**Looking through crystals that contain lithium for a set maximum zone-centre phonon frequency without LO shift**

Among 11 crystals that contain lithium, we look for a maximum zone-centre phonon frequency without LO shift of 374 cm⁻¹, within 4 cm⁻¹. Calculations with optB86b-vdW in VASP handle one candidate at a time. Earlier calculations already give the mean nearest-neighbour distance of each candidate. The table below lists them.

```
candidate,mean nearest-neighbour distance (Å)
LiAg (CsCl type),2.718
Li2ZnIr (F-43m),2.587
LiIn2Pt (Heusler),2.848
LiGa (Fd-3m),2.690
LiAu (CsCl type),2.681
LiAl (Fd-3m),2.753
LiZn (CsCl type),2.658
LiPd (CsCl type),2.566
Li2Sn (antifluorite),2.835
LiPb (Fd-3m),3.204
Li2CdIr (F-43m),2.722
```

Among crystals that contain lithium, a larger mean nearest-neighbour distance usually goes with a lower maximum zone-centre phonon frequency without LO shift. The search uses this as a guide. First up is Li2ZnIr, with a result of 427 cm⁻¹. This is above the target. A candidate with a larger mean nearest-neighbour distance should help, and LiAl has one, at 2.753 Å. Its result is 363 cm⁻¹. A linear estimate from the last two results points to a mean nearest-neighbour distance near 2.724 Å. The closest remaining candidate is Li2CdIr, with 2.722 Å. Its result is 372 cm⁻¹. The result falls within the tolerance. This is the crystal the search set out to find.